This search asks which of 9 crystals of three elements reaches an effective hole mass of 0.48 mₑ, within 0.08 mₑ. We use PBE in Quantum ESPRESSO 7.5 and calculate one candidate at a time.

Earlier calculations already give the minimum direct gap of each candidate, as listed in the following table.

| candidate | minimum direct gap (eV) |
|---|---|
| ZrSiO4 (I4_1/amd) | 4.81 |
| Zn2TeSe (P-4m2) | 0.85 |
| La3NbO7 (Cmcm) | 3.09 |
| KGe2Br5 (I4/mcm) | 2.25 |
| Cu3I2Br (Imm2) | 0.84 |
| K2WO4 (spinel) | 4.93 |
| LuScO3 (P3m1) | 4.15 |
| Ge2SiN4 (P2_1/m) | 2.72 |
| YAlN2 (R-3m) | 2.14 |

Our choice was guided by earlier results for crystals of three elements, which show that those with a larger minimum direct gap mostly also have a larger effective hole mass.

The first candidate is ZrSiO4, and its effective hole mass comes out as 2.49 mₑ.

Since we are above the target, we look for a smaller minimum direct gap. For YAlN2 it is 2.14 eV, and the result is 0.44 mₑ.

This crystal fulfils the target of 0.48 mₑ. It is the one we were looking for, found after two runs.